This page tracks a search: what pressure brings the volume per atom of Al3InN4 (P-43m) to 11.775 Å³, to within 0.010 Å³? The calculations use PBE in GPAW 26.7.0. We can run the calculations only at 0, 1.5, 3 and 4.5 GPa.

At 0 GPa, the first calculation yields 11.871 Å³. So far the result is too high. We know that pressure lowers the volume per atom, so the next run uses 1.5 GPa and gives 11.771 Å³. That is within the tolerance, so no further runs are needed. To hit 11.775 Å³ exactly, interpolation between the runs points to about 1.44 GPa.